The strain along [001] under uniaxial stress at which Cd2SeS (P4/mmm) reaches a target density

For Cd2SeS (P4/mmm), we search for the strain along [001] under uniaxial stress at which the density equals 6.586 g/cm³ within 0.005 g/cm³. All runs use PBEsol in VASP. The set of possible settings consists of -1.6, -0.8, 0, +0.8 and +1.6 % and nothing in between.

We start at 0 % and obtain 6.614 g/cm³. The current result is too high. We use the fact that stretching a crystal usually lowers its density and choose +0.8 % as the next setting. This run gives 6.588 g/cm³. That is close enough to the target 6.586 g/cm³, and the search ends. It takes two runs in total.